Calculations with WC in GPAW 26.7.0 are used to find out which share of Se replaced by S brings the band gap of Al2TeSe (single layer) to 1.16 eV, to within 0.03 eV. It should be kept in mind that runs are possible only at 0, 33.3, 66.7 and 100 %.

The first run, at 0 %, gives 1.49 eV. Since the first result was too high and it came from the setting at the very end of the range, the search had to move in the only direction left. This led to 66.7 %, which gave 1.16 eV. This result is close enough to the target of 1.16 eV, and the search stops after two runs.